Using CP2K with revPBE+D3(BJ), the workflow calculates the effective electron mass of 8 crystals that contain bromine one by one until it finds a value of 0.30 mₑ, within 0.01 mₑ. The table below lists the band gap of each candidate, as known from earlier calculations.

```
candidate           structure  band gap (eV)
Cs2Li2Br3Cl              P4mm           4.48
TlPbBr3      cubic perovskite           1.43
Cs2Li2BrCl3             P-4m2           4.96
Rb2SnPbBr6             P4/mmm           0.92
SrHgPBr                  Pmm2           0.35
CsAuBr3                I4/mmm           0.40
CsLiBrCl               P4/nmm           4.50
Ca4SbBr2N               I-4m2           1.67
```

In earlier results for crystals that contain bromine, crystals whose band gap is larger mostly have an effective electron mass that is larger, which serves as a guide for the selection.

Starting the search, Cs2Li2BrCl3 is calculated first and gives 0.41 mₑ.

With the last result too high, Cs2Li2Br3Cl is chosen next for its smaller band gap of 4.48 eV. Its calculation gives 0.38 mₑ.

Since the result lies above the target, a crystal with a smaller band gap is taken next: Ca4SbBr2N, at 1.67 eV, which gives 0.43 mₑ.

Against the rule of thumb, the result for Ca4SbBr2N lies further from the target than before, so the band gap does not account for everything. The search proceeds. Since the result lies above the target, a crystal with a smaller band gap is taken next: SrHgPBr, at 0.35 eV, which gives 0.30 mₑ.

With this value the crystal meets the requirement, and no further candidates need to be calculated.